The target for HfVO4 (Cmmm) is a lattice parameter c of 3.127 Å, within 0.001 Å. The setting to find is the pressure, and PET-OMat-S calculations in UPET 0.3.1 are used for it. The available settings are 0, 2, 4 and 8 GPa, and no others.

The search begins at 0 GPa, with a result of 3.139 Å.
We are too high at the moment. Since pressure usually shortens the lattice parameters, 4 GPa is the sensible next step. It comes out at 3.127 Å.
Good enough. The search is finished.